Among 11 crystals that contain oxygen, the search looks for one with a density of 3.040 g/cm³, within 0.200 g/cm³. Each candidate is calculated separately with WC in SIESTA 5.4.2. Each candidate's mean atomic mass is available in advance and appears in the table below.

| candidate | structure | mean atomic mass (u) |
|---|---|---|
| Sr3CaO4 | Pm-3m | 45.87 |
| MgZn3O4 | Pm | 35.56 |
| WO3 | P6/mmm | 57.96 |
| MgO | P6_3/mmc | 20.15 |
| Hf2N2O | I4/mmm | 80.20 |
| NaSc2AgO4 | C2/m | 35.60 |
| LaFeAsO | P4/nmm | 71.42 |
| ZrTiO4 | I4_1/a | 33.85 |
| Ca2SiO4 | I4/mmm | 24.61 |
| Zr2TiPb3O9 | Cmmm | 66.39 |
| BaSrTi2O6 | Cm | 41.67 |

Earlier results for crystals that contain oxygen show that those with a higher mean atomic mass mostly have a higher density. The search uses this to choose the next candidate.

The first candidate is MgZn3O4, with a density of 4.967 g/cm³.

To lower the result, the search moves to a lower mean atomic mass, choosing MgO (20.15 u). Its result is 2.950 g/cm³.

That is within the tolerance, which ends the search with this crystal.